Candidate by candidate, PET-OMAD-S calculations in UPET 0.3.1 test 8 crystals of three elements for a basal-plane lattice thermal conductivity at 300 K within 1.00 W/(m K) of 27.89 W/(m K).

Earlier work has calculated the Debye temperature for all candidates. The table lists them.

```
candidate  structure  elastic Debye temperature (K)
InAlN2          P3m1                         510.37
Ga2In5As7        R3m                         243.62
Ga2In5N7         R3m                         400.05
Ga2In5P7         R3m                         309.15
AlIn2P3        I-4m2                         332.41
MgZnTe2        P-4m2                         197.71
GaAlP2         I-42d                         446.01
AlIn2P3         P3m1                         329.63
```

Among crystals of three elements, a higher Debye temperature mostly goes with a higher basal-plane lattice thermal conductivity at 300 K, according to earlier results. The search uses this to pick its next candidate.

1. AlIn2P3 (I-4m2) goes first, with a basal-plane lattice thermal conductivity at 300 K of 32.45 W/(m K).
2. Since the value lies above the target, we choose Ga2In5P7 for its lower Debye temperature, 309.15 K. Its result is 28.54 W/(m K).

That matches the target of 27.89 W/(m K), and the search ends after two runs.